A band gap of 1.362 eV, with a tolerance of 0.100 eV, is to be found among 11 films that contain scandium. Each candidate is calculated separately with LDA in VASP 6.6.1. The following table lists the previously calculated mean nearest-neighbour distance of each candidate.

| candidate | crystal structure | film | mean nearest-neighbour distance (Å) |
|---|---|---|---|
| LuScO3(11-20) | P3m1 | 3.4 Å | 1.980 |
| LuScAlN3(010) | Imm2 | 9.0 Å | 2.118 |
| CsSc3Au2Te6(110) | C2/m | 8.0 Å | 2.781 |
| ScInCu2O4(11-20) | P-3m1 | 8.1 Å | 1.862 |
| LaLu2Sc(0001) | – | 8 Å, Lu at the surface | 3.227 |
| ScZr2C3(001) | I4/mmm | 13.8 Å | 2.276 |
| YSc2N3(10-10) | P-3m1 | 8.4 Å | 2.080 |
| ScAlO3(11-20) | R-3 | 10.0 Å | 1.888 |
| ScTaO4(001) | P2/c | 10.1 Å | 1.919 |
| SrCa2Mg3Sc3Cd3(110) | – | 8 Å, Ca at the surface | 2.986 |
| Sc2InN3(11-20) | P3m1 | 3.4 Å | 1.986 |

Since earlier results for films that contain scandium show that a smaller band gap is mostly found together with a larger mean nearest-neighbour distance, the candidates were chosen accordingly.

The first candidate is LuScO3(11-20), for which a band gap of 2.958 eV is obtained. As the result is above the target, ScZr2C3(001) was chosen next for its larger mean nearest-neighbour distance (2.276 Å). This gives 0.000 eV. Taking the last two results as a straight line, the target corresponds to a mean nearest-neighbour distance of roughly 2.140 Å. LuScAlN3(010) (2.118 Å) is the nearest remaining candidate, and 0.383 eV is obtained for it. The value is too low. A candidate with a smaller mean nearest-neighbour distance, Sc2InN3(11-20) at 1.986 Å, was calculated next and yields 1.427 eV. The search therefore stops here, since this is the crystal that was sought.